## The maximum gap near the Fermi level of antimony-doped crystals that contain phosphorus: locating a crystal with a wanted value

The task is to find which of 11 antimony-doped crystals that contain phosphorus has a maximum gap near the Fermi level of 1.234 eV, within 0.050 eV. For this, the maximum gap near the Fermi level of one candidate after another is calculated with PBEsol, using VASP. Before the search is started, the known values of change in volume per atom for the candidates are listed, taken from earlier calculations.

| candidate | crystal structure | defect | change in volume (%) |
|---|---|---|---|
| AlP | wurtzite | Sb-doped, cell of 36 atoms | 2.010 |
| TiPN3 | Amm2 | Sb-doped, cell of 30 atoms | 1.367 |
| GaP | zinc blende | Sb-doped, cell of 32 atoms | 2.239 |
| NaPN2 | I-42d | Sb-doped, cell of 32 atoms | 5.107 |
| ZnSnP2 | I-42d | Sb-doped, cell of 32 atoms | 0.655 |
| Ga5As4P | R3m | Sb-doped, cell of 30 atoms | 1.694 |
| Al4AsP3 | R3m | Sb-doped, cell of 32 atoms | 1.632 |
| Al3Ga3P2N4 | Cm | Sb-doped, cell of 36 atoms | 2.054 |
| AlGaInP3 | Imm2 | Sb-doped, cell of 30 atoms | 2.254 |
| Ga2AsP | R3m | Sb-doped, cell of 28 atoms | 1.827 |
| CdP2 | Pna2_1 | Sb-doped, cell of 24 atoms | 3.086 |

Earlier results for antimony-doped crystals that contain phosphorus show that those with a larger change in volume per atom mostly have a larger maximum gap near the Fermi level. This is used to guide the choice of the next candidate.

1. To begin with, the maximum gap near the Fermi level of Sb-doped Ga2AsP is calculated. It is 0.716 eV.
2. The result lies below the target. For this reason Sb-doped AlGaInP3 is taken next, as its change in volume per atom is larger (2.254 %). A value of 1.301 eV is obtained.
3. By a linear estimate through the last two points, a change in volume per atom of about 2.205 % would be needed. Of the candidates not yet calculated, Sb-doped GaP comes nearest, at 2.239 %, and its result is 1.218 eV.

The target, 1.234 eV, is met within the tolerance, so the search ends with this crystal after three runs.